This entry searches for the biaxial strain in the (0001) plane at which PbBi4Te7 (P-3m1) has a density of 8.07 g/cm³, within 0.01 g/cm³. All runs use PBE+D3(BJ) in GPAW. Runs are available only at -1.5, -0.75, 0, +0.75 and +1.5 %.

First run: 0 %, giving 8.02 g/cm³.

The value is too low, and stretching a crystal usually lowers its density. So -0.75 % comes next. It gives 8.07 g/cm³.

This meets the target of 8.07 g/cm³. No further runs.